Which of 12 crystals that contain nitrogen has a shear modulus of 28.79 GPa, within 6.00 GPa? We calculate the shear modulus candidate by candidate with PBEsol in VASP.

The following table gives the formation energy of the candidates, as obtained in earlier calculations.

| candidate | formation energy (eV/atom) |
|---|---|
| Lu3TiN4 (Pm-3m) | −1.8512 |
| Al2InAsN2 (I-4m2) | −0.4166 |
| ZrHf2TiN4 (I-4m2) | −1.9439 |
| LuTiN2 (P4/mmm) | −1.8613 |
| Al2PN (P-4m2) | −0.7606 |
| AlGaPN (Pmc2_1) | −0.6132 |
| ZrHfTi2N4 (Pmm2) | −1.8455 |
| B7As2P3N2 (Imm2) | −0.1491 |
| Hf3Ge3N8 (R-3m) | −0.8396 |
| La3GaN4 (Pm-3m) | −0.8514 |
| Sn3N4 (I-43d) | 0.1919 |
| AgNO3 (R3c) | −0.3458 |

Among crystals that contain nitrogen, a higher formation energy has mostly gone together with a lower shear modulus in earlier results, and the search makes use of this.

The first candidate is AgNO3, and its shear modulus comes out as 9.76 GPa.

Too low. Next comes AlGaPN, with a lower formation energy of −0.6132 eV/atom. We obtain 65.89 GPa.

The last two results define a line that meets the target at a formation energy of roughly −0.4365 eV/atom. We choose Al2InAsN2, with −0.4166 eV/atom, and get 48.36 GPa.

After three runs, we stop the search. Judging from the results and the rule that guides the search, the wanted crystal has a formation energy between −0.4166 eV/atom and −0.3458 eV/atom. No remaining candidate has a formation energy in this interval. Of the computed crystals, AgNO3 comes closest, with 9.76 GPa.